**Which biaxial strain in the (001) plane gives ZrHfN2 (P4mm) the wanted density**

Calculations with PBEsol in VASP determine at which biaxial strain in the (001) plane the density of ZrHfN2 (P4mm) reaches 10.87 g/cm³, to within 0.03 g/cm³. The accessible settings are limited to -2, -1, 0, +1 and +2 %.

Run one, at 0 %: 10.69 g/cm³. The value so far is too low. Since stretching a crystal usually lowers its density, the next run uses -2 %, which gives 11.05 g/cm³. The linear estimate from the last two runs is about -1.0 %. The closest setting available is -1 %, which gives 10.87 g/cm³. That result meets the target of 10.87 g/cm³ within the tolerance. The search stops after three runs.